## Tuning the density of CuAu3Sn4 (C2/m) by biaxial strain in the (001) plane

At which biaxial strain in the (001) plane does CuAu3Sn4 (C2/m) have a density of 10.941 g/cm³? Tolerance 0.020 g/cm³. Runs use PBEsol in VASP. Settings are limited to -2, -1, 0, +1 and +2 %. Other values cannot be run.

Initial setting -2 %. Got 11.098 g/cm³.

So far the value is too high. We know that stretching a crystal usually lowers its density. That points to -1 %, which gives 11.013 g/cm³.

From a straight line through the last two results: about -0.2 %. Nearest setting, 0 %, gives 10.927 g/cm³.

The result is within the tolerance. The search is finished after three runs.

Run list, oldest first:

| strain (%) | density (g/cm³) |
|---|---|
| -2 | 11.098 |
| -1 | 11.013 |
| 0 | 10.927 |